I looked for the strain along [0001] under uniaxial stress that gives Ga7Sb4P3 (R3m) a mean nearest-neighbour distance of 2.480 Å, allowing 0.001 Å either way. The calculations use PBEsol in VASP 6.6.1. The available runs cover -1, 0, +1 and +2 % and nothing in between.

I start at 0 % and get 2.467 Å. With the value too low, I used what is known from physics: stretching a crystal usually moves its atoms apart. That pointed me to +2 %, and the run gave 2.481 Å. This result meets the target within the tolerance, and two runs were enough. Between the runs, the interpolated setting for exactly 2.480 Å is about +1.86 %.